**Minimum direct gap of GaBSbP (P3m1) as a function of strain along [0001] under uniaxial stress**

Calculations with PBE in FLEUR MaX-R8.1 are used to find the strain along [0001] under uniaxial stress at which GaBSbP (P3m1) has a minimum direct gap of 0.506 eV, within 0.020 eV. Before these calculations, the structures were relaxed with PBEsol. No settings other than -4.5, -3, -1.5 and 0 % can be used for runs.

The initial calculation is performed at 0 % and yields 0.894 eV. The first run was made at one end of the available settings, and its value was too high. Only settings on one side remain, so -3 % was run next. It gave 0.642 eV.

A straight line through the last two runs reaches the target at about -4.6 %. The nearest available setting, -4.5 %, gives 0.516 eV. The target of 0.506 eV is thereby met within the tolerance. No further runs are needed.